Finding the pressure that gives WMoSe2S2 (R3m) a chosen volume per atom

For WMoSe2S2 (R3m), we look for the pressure at which the volume per atom equals 17.82 Å³ within 0.04 Å³. Each run uses CHGNet 0.3.0+D3(BJ) in the chgnet package. Our calculations admit no settings other than 0, 1, 2 and 3 GPa.

A first calculation at 0 GPa returns 18.63 Å³. The value so far is too high. Since pressure lowers the volume per atom, the next run moves to 2 GPa, which gives 18.02 Å³. The last two runs, joined by a straight line, point to roughly 2.7 GPa. We choose 3 GPa, the nearest available setting, and find 17.80 Å³. This lies within the tolerance, and the search ends after three runs.